Among 16 crystals of two elements, the one with a mean nearest-neighbour distance of 2.561 Å is to be found, to within 0.040 Å. The candidates are calculated one at a time in GPAW with PBEsol.

For all candidates, the mean atomic mass is known in advance. It is given in the table below.

```
candidate             mean atomic mass (u)
CrF2 (P2_1/c)                         30.0
ZrTi (P-3m1)                          69.5
Ti2Ru (antifluorite)                  65.6
BP (zinc blende)                      20.9
InPd (CsCl type)                     110.6
FeMo2 (CdI2 type)                     82.6
Ti6O (P-31m)                          43.3
VSi2 (P6_222)                         35.7
MnPt (R-3m)                          125.0
AlAg (R-3m)                           67.4
La7Ni3 (P6_3mc)                      114.8
InAu (P3m1)                          155.9
MgO (Pm-3n)                           20.2
In4Cu (C2/m)                         104.6
NiCu7 (C2/m)                          62.9
InF3 (ReO3 type)                      43.0
```

In earlier results for crystals of two elements, crystals with a higher mean atomic mass mostly showed a larger mean nearest-neighbour distance. Candidates are therefore picked with this trend in mind. The first candidate is Ti6O, for which a mean nearest-neighbour distance of 2.074 Å is obtained. The result lies below the target. For this reason In4Cu is taken next, as its mean atomic mass is higher (104.6 u). A value of 2.855 Å is obtained. If a straight line is drawn through the last two results, the target is expected at a mean atomic mass of about 81.5 u. The closest candidate left is FeMo2 (82.6 u), for which 2.577 Å is obtained. This crystal is therefore the one that was looked for, and the search is complete.